## Finding the strain along [001] under uniaxial stress for a set volume per atom in ZrN (rock salt)

The search varies the strain along [001] under uniaxial stress until the volume per atom of ZrN (rock salt) matches 12.43 Å³ within 0.01 Å³, using PET-MAD-S 1.6 in UPET. Only the settings 0, +1, +2 and +3 % are available for this search.

A first run at 0 % returns 12.17 Å³. The value so far is too low. Since stretching a crystal usually gives it more volume, the search moves to +2 %, which gives 12.34 Å³.

A straight line through the two latest results meets the target near +3.1 %. The closest available setting is +3 %, which gives 12.43 Å³. This meets the target of 12.43 Å³ within the tolerance, so no further run follows.